Which biaxial strain in the (0001) plane gives TiNbAlC (P-6m2) a mean nearest-neighbour distance of 2.328 Å, to within 0.001 Å? This is determined by calculations with rev-vdW-DF2 in CP2K. The choice of setting is restricted to -0.8, 0, +0.8 and +1.6 %.

Run 1, at 0 %: 2.316 Å.

The search moves to +1.6 %, because the value is too low and stretching a crystal usually moves its atoms apart. At +1.6 % the result is 2.328 Å.

This is within the tolerance, and the search ends after two runs.